How to pick, from indium-doped crystals, a crystal with a given substitution energy

Here we search among 13 indium-doped crystals for a crystal with a substitution energy of 6.6 eV, give or take 0.2 eV. Each candidate is calculated separately with PET-MAD-S 1.6 in UPET.

Before we start, it helps to look at what earlier calculations tell us. The following table gives the change in volume per atom for each candidate.

```
candidate  crystal structure                      defect  change in volume (%)
Si3GeO8                 Cmmm  In-doped, cell of 24 atoms                 8.324
Mg2ZnCdO4                 Cm  In-doped, cell of 32 atoms                 0.346
Sb                      R-3m  In-doped, cell of 32 atoms                -0.618
VSiC2                   P3m1  In-doped, cell of 32 atoms                 3.146
Ti3AlC                 Pm-3m  In-doped, cell of 35 atoms                 0.608
YSi2                  P6/mmm  In-doped, cell of 24 atoms                 2.562
Zn5Te3Se2                R3m  In-doped, cell of 30 atoms                 1.875
Ge3Sn                    R3m  In-doped, cell of 28 atoms                 1.457
Cu3AuSn4                P2/m  In-doped, cell of 32 atoms                -0.127
Cu2ZnSnS4                I-4  In-doped, cell of 32 atoms                -0.036
Al8Mo3                  C2/m  In-doped, cell of 33 atoms                 1.280
SiGe                   I-4m2  In-doped, cell of 30 atoms                 2.014
AgAu3                 I4/mmm  In-doped, cell of 32 atoms                 0.579
```

To choose among the candidates, we rely on earlier results for indium-doped crystals. In those, a larger change in volume per atom has mostly been accompanied by a higher substitution energy.

1. We begin with In-doped Zn5Te3Se2, whose substitution energy comes out as 0.6 eV.
2. This is too low, so we next try a crystal with a larger change in volume per atom: In-doped Si3GeO8, whose change in volume per atom is 8.324 %. It gives 6.7 eV.

That is close enough to 6.6 eV, which makes this crystal the one we wanted. We needed two runs to find it.